At which biaxial strain in the (0001) plane does the mean nearest-neighbour distance of WTeSe (P6_3mc) reach 2.5998 Å, within 0.0006 Å? Calculations with LDA in SIESTA 5.4.2 can answer this. Runs were possible at a fixed set of settings only. These were -2.25, -1.5, -0.75 and 0 %.

We start at 0 %. The result is 2.6042 Å.

It is known that stretching a crystal usually moves its atoms apart. With the value too high, the search turns to -0.75 %. The result there is 2.5998 Å.

The value is within the tolerance. No further runs are needed.